## Exercise: tuning the lattice parameter a of In4SeS5 (C2) through the pressure

Our target is a lattice parameter a of 11.6483 Å for In4SeS5 (C2), with a tolerance of 0.0090 Å. The quantity to vary is the pressure. Calculations are done with PBE in GPAW 26.7.0. The calculations are limited to the settings 0, 1, 2 and 4 GPa.

At 4 GPa, the calculation gives 11.4791 Å. The value so far is too low. We know that pressure usually shortens the lattice parameters. This tells us which side to search. The next setting is 2 GPa, and it gives 11.5587 Å. We draw a straight line through the last two results. It meets the target near -0.3 GPa. We run at 0 GPa, the closest setting, and get 11.6545 Å. The tolerance is met. The search took three runs.

The table below lists all runs described above. They appear in the order in which they were made.

```
pressure (GPa)    a (Å)
4               11.4791
2               11.5587
0               11.6545
```